### Which of the films that contain lead has the wanted electron affinity

The task is to find a crystal with an electron affinity of 2.843 eV, within 0.040 eV, among 9 films that contain lead. Each candidate is calculated separately with revTPSS in VASP. A separate relaxation with r2SCAN supplied the crystal structures.

For each candidate, the band gap is already known from previous calculations. The table below shows these values.

| candidate | crystal structure | film | band gap (eV) |
|---|---|---|---|
| PbS(001) | rock salt | 14.9 Å | 0.9 |
| SnPb2Se3(11-20) | P-3m1 | 4.3 Å | 1.4 |
| Mg3SnPb2Se6(010) | C2/m | 18.5 Å | 0.5 |
| Pb5SeS4(100) | C2/m | 18.5 Å | 0.7 |
| Pb3Se2S(001) | Immm | 12.8 Å | 1.0 |
| SnPb2Te2Se(100) | Imm2 | 8.9 Å | 0.6 |
| PbSO3(010) | P2_1/m | 10.6 Å | 3.3 |
| PbF2(001) | Pnma | 11.5 Å | 4.4 |
| PbTe(010) | NiAs type | 15.5 Å | 0.5 |

Among films that contain lead, a larger band gap has in earlier results mostly gone together with a smaller electron affinity. The search draws on this tendency.

1. The first candidate is PbF2(001). Its electron affinity comes out as 1.825 eV.
2. The next candidate, PbSO3(010), has a smaller band gap of 3.3 eV, since the last result was too low. It gives 2.845 eV.

The result falls within the tolerance around the target. This crystal is therefore the one looked for, found after two runs.